**Matching a wanted minimum optical phonon frequency among crystals that contain nitrogen**

The question is which of 11 crystals that contain nitrogen has a minimum optical phonon frequency of 87.3 cm⁻¹, within 6.0 cm⁻¹. The minimum optical phonon frequency is calculated with PBEsol in VASP, for one candidate at a time. The following table gives the mean atomic mass of every candidate. This property is known in advance.

```
candidate          mean atomic mass (u)
AlIn3N4 (P3m1)                     53.4
LaAlInN3 (P3m1)                    53.8
YGa3N4 (P3m1)                      44.3
Al5As4N (R3m)                      44.9
AlGa5N6 (R3)                       38.3
Al3InN4 (Pm-3m)                    31.5
ScAl3N4 (Pm-3m)                    22.7
In5AsP2N2 (I-4m2)                  73.9
Zr3Sn3N8 (R-3m)                    53.0
YScIn2N4 (P2/m)                    52.4
TiNb2N3 (I4/mmm)                   45.9
```

Earlier work on crystals that contain nitrogen gives a rule. A higher mean atomic mass mostly means a lower minimum optical phonon frequency. The search follows this rule.

The search starts with LaAlInN3. It gives 62.2 cm⁻¹.

This lies below the target. A crystal with a lower mean atomic mass is tried next: TiNb2N3, at 45.9 u. The result is 124.8 cm⁻¹.

On a straight line through the last two points, the target lies at a mean atomic mass of about 50.6 u. YScIn2N4, with 52.4 u, is nearest among those left. Its result is 106.0 cm⁻¹.

By a linear estimate, the target needs a mean atomic mass of about 58.9 u. Among the remaining crystals, AlIn3N4 is closest (53.4 u). It gives 66.0 cm⁻¹.

Since this is too low, Zr3Sn3N8 is chosen next. Its mean atomic mass, 53.0 u, is lower. It gives 85.5 cm⁻¹.

This crystal is the one sought. The search took five runs.